### Screening crystals of four elements for a target bulk modulus

The aim is to find, among 12 crystals of four elements, one with a bulk modulus of 113.9 GPa within 4.0 GPa. Candidates are calculated one by one using MACE-MPA-0 in MACE.

Each candidate's volume per atom has already been calculated. The values are summarised in the table below.

```
candidate           volume per atom (Å³)
InB5Sb4P2 (P3m1)                  18.609
Ba2ZrHfO6 (Fm-3m)                 15.142
LuScGe2O7 (C2)                    13.222
Zn5Te2SeS2 (C222)                 24.532
MgZn4CdO6 (P2/m)                  10.690
TaNb2CN2 (P-6m2)                  11.082
NiCuAuSn (Pmn2_1)                 15.465
Sr2TiMnO6 (P4/mmm)                11.911
LaScAs2O8 (I-4m2)                 13.840
Na6SbPS8 (P-4)                    23.072
BaGaNi2Si (I4mm)                  20.548
NiRuSiGe (Pm)                     13.689
```

The choice of candidate is guided by earlier results for crystals of four elements: in these, the volume per atom and bulk modulus mostly move in opposite directions, so a larger volume per atom points to a lower bulk modulus.

The first candidate is NiCuAuSn, with a calculated bulk modulus of 121.3 GPa.

The result lies above the target. We therefore move to a larger volume per atom and try InB5Sb4P2 (18.609 Å³), which gives 110.0 GPa.

As this falls within the tolerance, the search ends with this crystal after two runs.